Which of 10 crystals of four elements has a band gap of 3.42 eV, within 0.10 eV? To answer this, the band gap is calculated for one candidate at a time with HSE06 in VASP. The geometries come from an earlier relaxation with PBEsol. Listed below is the mean atomic mass of each candidate, known before the search.

```
candidate     structure  mean atomic mass (u)
NaNbSO2          P4/mmm                 35.99
Ba2CaPbO         P4/mmm                107.59
Cd4Pb2Se3S3        P3m1                 99.76
Hg4TeSeS2          P3m1                134.13
Sr2VInO6          Fm-3m                 43.70
ZnBe2CdSe4           Cm                 63.96
LaLu4Y3O12           Pm                 64.87
Ca2AgIO6          Fm-3m                 41.09
Li2La2Ti3O10     I4/mmm                 35.02
GdYPt2Bi2           R3m                175.71
```

For crystals of four elements, earlier results indicate that the band gap is mostly smaller where the mean atomic mass is higher. This trend guides the choice.

As a starting point, Li2La2Ti3O10 is calculated, giving a band gap of 3.63 eV. Too high a result leads to Ca2AgIO6, a candidate with a higher mean atomic mass (41.09 u). The calculation gives 0.40 eV. Too low a result leads to NaNbSO2, a candidate with a lower mean atomic mass (35.99 u). The calculation gives 1.59 eV. The search ended without a match. Based on the results gathered and the rule that guided the search, the wanted crystal was expected to have a mean atomic mass between 35.02 u and 35.99 u, yet none of the untried candidates fell within that range. The closest result was that of Li2La2Ti3O10, at 3.63 eV.